This search looks for the biaxial strain in the (11-20) plane that brings the in-plane stress of Mg3ZnO4 (P3m1) to 5.1 GPa, to within 0.5 GPa, using PBEsol in GPAW. Because runs can only be performed at -3, -1.5, +1.5 and +3 %, the question comes down to choosing among these settings.

A first calculation at -3 % yields -3.7 GPa. It is known that more stretching needs more tensile stress. Since the value found so far is too low, the search shifts accordingly to -1.5 %, where the result is -2.1 GPa. The direction was right and the distance too short. Going on to +3 % gives 5.4 GPa. The result sits close enough to the target to count as a hit, and the search finishes after three runs.